A screen of crystals that contain potassium for a target maximum zone-centre phonon frequency without LO shift

The target is a maximum zone-centre phonon frequency without LO shift of 141.2 cm⁻¹, within 20.0 cm⁻¹. The candidates are 9 crystals that contain potassium. One candidate at a time is calculated with PBE+D3(BJ) in SIESTA.

The volume per atom of every candidate is known from earlier calculations. It is listed below.

\begin{tabular}{lrr}
\hline
candidate & structure & volume per atom (Å³) \\
\hline
RbK5I6 & C2/m & 43.6 \\
KSr2AsBr2 & P-6m2 & 33.5 \\
KAgGeF6 & F-43m & 17.4 \\
K2MgH2F2 & I4/mmm & 15.7 \\
KAgSnF6 & F-43m & 19.3 \\
KAgSiF6 & F-43m & 16.0 \\
KSr2AsCl2 & P-6m2 & 31.1 \\
RbK5Br6 & C2/m & 36.2 \\
KPb2PCl2 & P-6m2 & 28.8 \\
\hline
\end{tabular}

The choice of candidate follows a rule for crystals that contain potassium. In earlier results, a larger volume per atom mostly came with a lower maximum zone-centre phonon frequency without LO shift. For KSr2AsBr2, the first candidate, the maximum zone-centre phonon frequency without LO shift is 191.3 cm⁻¹. This is above the target. The next candidate should have a larger volume per atom. The choice is RbK5Br6 (36.2 Å³), which gives 145.7 cm⁻¹. This is the crystal sought. The search stops after two runs.